# Matching a wanted gap between filled and empty levels within a set of nickel-doped crystals that contain oxygen

This brief records a search among 11 nickel-doped crystals that contain oxygen for a gap between filled and empty levels of 0.93 eV (tolerance 0.04 eV). Each candidate is calculated in turn with VASP at the PBEsol level.

Previous calculations give the following changes in volume per atom for the candidates.

| candidate | crystal structure | defect | change in volume (%) |
|---|---|---|---|
| TiMnO3 | R3c | Ni-doped, cell of 40 atoms | -0.797 |
| NaRhO2 | R-3m | Ni-doped, +0.75% biaxial strain in the (0001) plane, cell of 28 atoms | -0.107 |
| MgZn3O4 | I-42m | Ni-doped, cell of 32 atoms | -0.247 |
| NbFeO4 | I-4m2 | Ni-doped, cell of 36 atoms | -0.859 |
| MgZnCdO3 | Cm | Ni-doped, cell of 36 atoms | -0.261 |
| Ba2ZrTiO6 | Fm-3m | Ni-doped, cell of 40 atoms | -1.335 |
| ScBO3 | R-3c | Ni-doped, cell of 40 atoms | 2.184 |
| Ba2TiPbO6 | Fm-3m | Ni-doped, cell of 40 atoms | -1.951 |
| MgZnO2 | P3m1 | Ni-doped, cell of 36 atoms | -0.272 |
| BaSrTiSnO6 | I-4 | Ni-doped, cell of 40 atoms | -1.148 |
| ZrO2 | P2_1/c | Ni-doped, cell of 24 atoms | -2.273 |

The selection is guided by a trend seen in earlier results for nickel-doped crystals that contain oxygen: those with a larger change in volume per atom tend to have a smaller gap between filled and empty levels.

1. The first result, for Ni-doped NaRhO2, is 0.00 eV.
2. The result is too low, so a crystal with a smaller change in volume per atom is taken next: Ni-doped ZrO2, with a change in volume per atom of -2.273 %. It gives 0.94 eV.

With this result inside the tolerance, the crystal is identified and the search stops.